The search runs over 14 crystals of space group P3m1 that contain antimony. The target volume per atom is 33.67 Å³, within 0.70 Å³. One candidate at a time gets a PET-MAD-S 1.6 calculation in UPET. We do know the mean atomic mass of every candidate. The table lists it:

```
candidate    mean atomic mass (u)
Al3SbAsN                       49
AlGa2Sb2As                     81
Al5In3Sb8                      91
Ga2B3SbN6                      31
Ga2InSb3                      103
Ga3SbN4                        48
GaIn5Sb6                      115
Ga3SbAsN                       70
In6SbAs3N2                     89
GaIn3Sb2As2                   101
Ga6SbAs3P2                     69
In3SbAsN                       93
Ga3SbAs2                       80
In4Sb2AsP                     101
```

For crystals of space group P3m1 that contain antimony, a higher mean atomic mass mostly goes with a larger volume per atom. That is what earlier results show. So it guides which candidate we pick. We start with Ga6SbAs3P2. The result is 22.89 Å³. Below target. We go to Ga2InSb3, with its higher mean atomic mass of 103 u, and get 30.95 Å³. Fit a line through the two latest results. It suggests a mean atomic mass of roughly 114 u. Among the rest, GaIn5Sb6 is closest with 115 u. That gives 33.98 Å³. That result falls inside the tolerance. The search ends here with this crystal, after three runs.